**Picking a crystal from crystals of space group Amm2 by its Debye temperature**

Among 14 crystals of space group Amm2, I wanted one with a Debye temperature of 248.2 K, to within 20.0 K. The Debye temperature was calculated with MACE-MPA-0 in MACE 0.3.16 for one candidate at a time. I collected the mean nearest-neighbour distance of the candidates from earlier calculations in this table:

| candidate | mean nearest-neighbour distance (Å) |
|---|---|
| Zr3HfTi2N6 | 2.1962 |
| GaIn3BiAs3 | 2.6815 |
| CsRbCa2Y2Te6 | 3.1414 |
| Ti3VCN3 | 2.0803 |
| ScHf5FeSb2 | 2.7870 |
| KScNb2O6 | 2.0962 |
| CaZrSi2 | 2.6418 |
| Cu6SbAsSe8 | 2.4368 |
| Ta5V3N8 | 2.1358 |
| Ti4Cr4CN7 | 2.0305 |
| Ti4Ta4CN7 | 2.1315 |
| Al2In4B2SbAs7 | 2.3821 |
| Ga2In2Sb3P | 2.6115 |
| AlInAs2 | 2.7617 |

Earlier results for crystals of space group Amm2 show that those with a larger mean nearest-neighbour distance mostly have a lower Debye temperature. I used this to guide the choice. First candidate: CsRbCa2Y2Te6, with 132.3 K. Since the result is below the target, I picked ScHf5FeSb2, with a smaller mean nearest-neighbour distance of 2.7870 Å. Its result is 246.4 K. This is the crystal I was looking for, so the search ends here.